This section records a search for the biaxial strain in the (001) plane that brings the band gap of HfTi3O8 (Pm) to 4.371 eV, with a tolerance of 0.030 eV. All runs use HSEsol in VASP. The geometries were taken from an earlier relaxation with PBEsol. Calculations are available only at the following settings: -2, -1, 0, +1 and +2 %.

Starting at -1 %, the result is 4.647 eV. The value is too high. As a single run gives no direction, a second is made at +1 %, giving 4.365 eV. As this falls within the tolerance, the search is complete.